Finding the share of In replaced by Ga that gives InP (rock salt) a chosen mean nearest-neighbour distance

The aim here is to find the share of In replaced by Ga at which the mean nearest-neighbour distance of InP (rock salt) reaches 2.581 Å, to within 0.010 Å. This was done with calculations using r2SCAN in the unnamed code. For this part of the report, the only settings that could be modelled were 0, 25, 50, 75 and 100 %.

The first run, at 100 %, gives 2.558 Å. The first run used the setting at one end of the available range, and the value it gave was too low. This meant that only the settings on one side of it were left to try, so the next run used 75 %, which gave 2.615 Å. Although 2.581 Å falls between the results for the adjacent settings 75 % and 100 %, neither result is within the tolerance, so no suitable setting was found. The best available is 100 %, which gives 2.558 Å. A linear estimate between the two places the target at about 90 %.